**Which of the films with (110) faces has the required band gap**

In this exercise, the band gap of 11 films with (110) faces is calculated candidate by candidate with HSE06 in the unnamed code, until one is found at 2.8 eV within 0.2 eV.

The table below lists the mean nearest-neighbour distance of the candidates, as obtained in earlier calculations.

| candidate | crystal structure | film | mean nearest-neighbour distance (Å) |
|---|---|---|---|
| GaAlSb2(110) | I-42d | 17.4 Å | 2.6529 |
| HfCu2Se3(110) | C2/m | 11.2 Å | 2.4129 |
| Ca2Ge3O8(110) | C2/m | 15.4 Å | 1.8870 |
| Cd2SeS(110) | I-42d | 6.3 Å | 2.5152 |
| ZnMoO4(110) | P2/c | 10.8 Å | 1.8090 |
| ScTaO4(110) | P2/c | 7.3 Å | 1.8794 |
| MgVO3(110) | Cmcm | 14.0 Å | 1.7870 |
| AuSbTe(110) | C2/c | 12.6 Å | 2.6959 |
| LaTaO4(110) | Cmc2_1 | 11.4 Å | 1.9828 |
| ZnBeTe2(110) | I-42d | 8.3 Å | 2.4540 |
| IrGeP(110) | Pmn2_1 | 10.1 Å | 2.3197 |

Among films with (110) faces, a larger mean nearest-neighbour distance has mostly gone together with a smaller band gap in earlier results. We use this tendency to choose among the candidates. The first candidate is Cd2SeS(110). Its band gap comes out as 2.5 eV. The value lies below the target, which points to a crystal with a smaller mean nearest-neighbour distance. For ZnBeTe2(110), with 2.4540 Å, the result is 2.8 eV. This crystal is therefore the one sought, and the search ends here.